**Finding the share of Cd replaced by Zn at which CdSe2 (Pa-3) reaches a target lattice parameter a**

For CdSe2 (Pa-3), the aim is to find the share of Cd replaced by Zn at which the lattice parameter a comes to 6.56 Å, within 0.02 Å, using LDA calculations in CP2K. Within this work, runs are possible at 0, 25, 50, 75 and 100 % and at no other settings.

Starting at 25 %, the calculation gives 6.47 Å. The value is too low. Which way to move is not yet known from one run, so 0 % is tried next and gives 6.56 Å. The tolerance is satisfied at this point, which concludes the search.